## Biaxial strain in the (001) plane as a control on the mean nearest-neighbour distance of TiRu (CsCl type)

Calculations with PBEsol in the unnamed plane-wave code are used to determine the biaxial strain in the (001) plane at which TiRu (CsCl type) has a mean nearest-neighbour distance of 2.6441 Å, to within 0.0009 Å. No settings other than -0.5, 0, +0.5 and +1 % were considered in the runs.

The search opens with a run at +1 %, which gives 2.6504 Å.

The current value is too high, and the physics offers a clear guide here: stretching a crystal usually moves its atoms apart. Following this, the search turns to +0.5 %, where the value is 2.6441 Å. With the result now inside the tolerance, the search ends. It required two runs in all.